For In2CuAg3Sn2 (Pm) we set out to find the biaxial strain in the (100) plane at which its density reaches 8.18 g/cm³, within 0.01 g/cm³, by calculation with PBE in GPAW. Our runs are restricted to 0, +0.8, +1.6 and +2.4 %, which means any answer must come from among these points.

We began at 0 % and obtained 8.27 g/cm³.

The value obtained so far was too high, and since stretching a crystal usually lowers its density, the search moved to +1.6 %, which gave 8.18 g/cm³. This lies within the tolerance, so the search ended here after two runs.